### Density of Ti2NClF2 (Pmmm) as a function of strain along [010] under uniaxial stress

Which strain along [010] under uniaxial stress gives Ti2NClF2 (Pmmm) a density of 3.90 g/cm³, within 0.01 g/cm³? This is found by calculation, with PBEsol in VASP. The available settings are -3, -2, -1 and 0 %, and no others.

A first run is made at 0 %. It gives 3.83 g/cm³. So far the result is too low. It is known that stretching a crystal usually lowers its density. The search therefore moves to -2 %, which gives 3.89 g/cm³. The result is within the tolerance. The search is complete after two runs.